# CdHgS2 (P3m1): strain along [11-20] under uniaxial stress required for a target transverse strain

The aim is the strain along [11-20] under uniaxial stress that brings the transverse strain of CdHgS2 (P3m1) to -0.35 %, within 0.07 %. Calculations with PBEsol in GPAW answer this. The accessible settings are limited to -2, -1, +1 and +2 %.

The first run, at -2 %, gives 0.73 %. As a crystal that is stretched in one direction usually shrinks across it and the result so far is too high, the search moves to +1 %, giving -0.37 %. This meets the target within tolerance, which ends the search.